Which of 10 crystals of the CsCl type has an elastic constant C12 of 31 GPa, within 6 GPa? This is found by calculations with PBE in VASP, one candidate at a time. Values of volume per atom from earlier calculations are available for all candidates. They are shown here.

```json
[
  {"candidate": "GaNi", "volume per atom (Å³)": 12.4},
  {"candidate": "CuHg", "volume per atom (Å³)": 16.9},
  {"candidate": "RbI", "volume per atom (Å³)": 45.2},
  {"candidate": "CdCu", "volume per atom (Å³)": 16.5},
  {"candidate": "GaCo", "volume per atom (Å³)": 12.0},
  {"candidate": "KI", "volume per atom (Å³)": 41.0},
  {"candidate": "TiAg", "volume per atom (Å³)": 17.7},
  {"candidate": "CsI", "volume per atom (Å³)": 50.9},
  {"candidate": "MnCo", "volume per atom (Å³)": 11.6},
  {"candidate": "HfCu", "volume per atom (Å³)": 17.0}
]
```

Earlier results for crystals of the CsCl type show that those with a larger volume per atom mostly have a lower elastic constant C12. This is used to guide the choice. A first calculation is made for GaCo. It gives 156 GPa. The value is too high. The next candidate, KI, has a larger volume per atom (41.0 Å³). For it, 3 GPa is obtained. This is too low. So a crystal with a smaller volume per atom is taken next: TiAg, with 17.7 Å³. It gives 103 GPa. The search ends without a match. From the results so far and the search rule, the wanted crystal should have a volume per atom between 17.7 Å³ and 41.0 Å³. No untried candidate falls in this range. The closest result was obtained for KI, at 3 GPa.